# Mean nearest-neighbour distance of Cs6ZnSnS6 (Cm) as a function of biaxial strain in the (100) plane

We sought the biaxial strain in the (100) plane at which the mean nearest-neighbour distance of Cs6ZnSnS6 (Cm) reaches 2.7679 Å within 0.0009 Å, using PBEsol calculations in VASP 6.6.1. Calculations are available only at the following settings: -2.4, -1.2, 0, +1.2 and +2.4 %.

An initial calculation at 0 % yields 2.7780 Å.

It is known that stretching a crystal usually moves its atoms apart. As the value so far was too high, the search moved to -2.4 %, where the result was 2.7681 Å.

This agrees with the target of 2.7679 Å within the tolerance, and the search ends after two runs.